## Picking a crystal from crystals that contain selenium by its maximum zone-centre phonon frequency without LO shift

Among 10 crystals that contain selenium, we look for one with a maximum zone-centre phonon frequency without LO shift of 268.2 cm⁻¹, to within 10.0 cm⁻¹. Calculations use r2SCAN in the unnamed plane-wave code, one candidate per run. From earlier calculations, the mean nearest-neighbour distance of each candidate is already known:

```
candidate,structure,mean nearest-neighbour distance (Å)
MgSe,zinc blende,2.575
BeCdSeS,Pmm2,2.291
Zr2HfTiSe8,I-42m,2.568
Mg4Se3S,P-6m2,2.572
Cd5Te2SeS2,R3m,2.626
Li3PSe2S2,Fmm2,2.263
Cd5Te2Se3,R3m,2.690
CdAu2GeSe4,I-42m,2.492
CsNaSe,half-Heusler,3.406
Hg3Te2Se,Imm2,2.737
```

For crystals that contain selenium, earlier results show that the maximum zone-centre phonon frequency without LO shift is mostly lower where the mean nearest-neighbour distance is larger. We let this guide the search.

We start with BeCdSeS. Its maximum zone-centre phonon frequency without LO shift comes out as 510.0 cm⁻¹. The value is above the target. A larger mean nearest-neighbour distance is therefore sought, and Hg3Te2Se (2.737 Å) is calculated next, giving 160.4 cm⁻¹. From the last two results, a linear estimate places the target at a mean nearest-neighbour distance of about 2.599 Å. Among the candidates left, MgSe with 2.575 Å is nearest. It gives 272.5 cm⁻¹. This is the crystal we were looking for, so the search ends here.